### Screening crystals that contain selenium by minimum direct gap

This part records a search among 9 crystals that contain selenium for a minimum direct gap of 4.042 eV, within 0.100 eV. Each candidate was calculated on its own with PBE0 in VASP. The structures used here had already been relaxed with r2SCAN. The table below gives the known mean atomic mass of every candidate.

| candidate | mean atomic mass (u) |
|---|---|
| CdCu2SnSe4 (I-42m) | 84.26 |
| Ga2Se3 (Imm2) | 75.27 |
| MgSe (NiAs type) | 51.64 |
| Mg5SeS4 (I-4m2) | 32.87 |
| Ge8Te3Se2S3 (C2/m) | 76.12 |
| Cd4Te3Se (P-43m) | 113.93 |
| MgHgSe2 (P6_3mc) | 95.71 |
| BaSe3 (P4/mbm) | 93.56 |
| CdSe (P4_2/mnm) | 95.69 |

For crystals that contain selenium, the earlier data suggest a pattern: the mean atomic mass and the minimum direct gap mostly move in opposite directions. So when I needed a smaller minimum direct gap, I looked at candidates with a higher mean atomic mass.

First I calculated CdSe and got 2.323 eV.

Since the result was too low, the next candidate needed a lower mean atomic mass. I chose MgSe, with 51.64 u, and got 4.035 eV.

With this result within the tolerance, the search is over after two runs, and this is the crystal I was after.